Which of the 14 crystals that contain iron has a formation energy of 0.53 eV/atom, to within 0.06 eV/atom? The formation energy is calculated for one candidate at a time with PBEsol in VASP 6.6.1.

For reference, the table below lists the mean nearest-neighbour distance of every candidate, taken from earlier calculations.

```
candidate            mean nearest-neighbour distance (Å)
MnFe2Ni6Pd3 (Pmm2)                                  2.54
Fe2ReSi (Heusler)                                   2.47
FeCoB2 (Amm2)                                       1.96
Fe2Ni3 (C2/m)                                       2.45
Fe3NiAs4 (Pm)                                       2.30
Fe2CoCu (Pmmm)                                      2.44
Fe3NiP2 (Pmn2_1)                                    2.17
CdFeCoPb (P4mm)                                     2.73
TaFeS2O2 (P2/m)                                     2.11
MnFe6PdPt2 (P4mm)                                   2.52
ScFe2RuO6 (R3)                                      1.95
Ga2Fe4Co (R-3m)                                     2.40
TiVMnFe (P4mm)                                      2.47
Fe4CoNi2Pt (P4/mmm)                                 2.48
```

Among crystals that contain iron, a larger mean nearest-neighbour distance has mostly gone with a higher formation energy in earlier results. The search uses this to decide which candidate to try.

For the first candidate, Fe2CoCu, the result is 0.10 eV/atom. Too low. The next choice is MnFe2Ni6Pd3, whose mean nearest-neighbour distance of 2.54 Å is larger, and it yields −0.07 eV/atom. The rule of thumb fails for MnFe2Ni6Pd3, whose result lies further from the target. The mean nearest-neighbour distance alone does not decide the outcome, and the search carries on. Since the value is too low, CdFeCoPb is tried next because of its larger mean nearest-neighbour distance of 2.73 Å. Its result is 0.52 eV/atom. The value is close enough to 0.53 eV/atom, so this is the crystal required.